Searching films that contain nickel for a target ionisation energy

Among 12 films that contain nickel, one with an ionisation energy of 3.91 eV to within 0.20 eV is sought. Each candidate in turn is calculated with PBEsol in the unnamed plane-wave code.

From earlier calculations, the mean nearest-neighbour distances of the candidates are as follows.

| candidate | crystal structure | film | mean nearest-neighbour distance (Å) |
|---|---|---|---|
| Na2LiNi3O6(001) | P-1 | 6.2 Å | 1.97 |
| BaNiF6(11-20) | R-3m | 7.3 Å | 1.90 |
| NiMoO4(110) | Cmcm | 4.7 Å | 1.84 |
| NiWO4(001) | P2/c | 4.9 Å | 1.80 |
| TiNiO3(0001) | R-3 | 9.0 Å | 1.87 |
| Y2ZnNiO6(11-20) | R-3 | 10.9 Å | 1.94 |
| SrNiO3(10-10) | P6_3mc | 9.3 Å | 1.99 |
| TiNiGe(110) | half-Heusler | 11.9 Å | 2.38 |
| LaNiBi(110) | half-Heusler | 11.7 Å | 2.70 |
| ScNiSb(110) | half-Heusler | 14.9 Å | 2.55 |
| NbNiO4(001) | P2/c | 9.9 Å | 1.86 |
| MgNiO3(0001) | R-3 | 9.0 Å | 1.88 |

Earlier results for films that contain nickel show that those with a larger mean nearest-neighbour distance mostly have a lower ionisation energy. This relation guides the choice among the candidates.

The first candidate is NiWO4(001), whose ionisation energy comes out as 6.38 eV. Too high a result calls for a larger mean nearest-neighbour distance. The choice falls on TiNiGe(110), whose mean nearest-neighbour distance is 2.38 Å, and it gives 4.22 eV. The last two results, joined by a straight line, point to a mean nearest-neighbour distance of about 2.46 Å. The next candidate is ScNiSb(110), whose mean nearest-neighbour distance of 2.55 Å comes closest, and it gives 3.92 eV. It is thus the crystal that was looked for.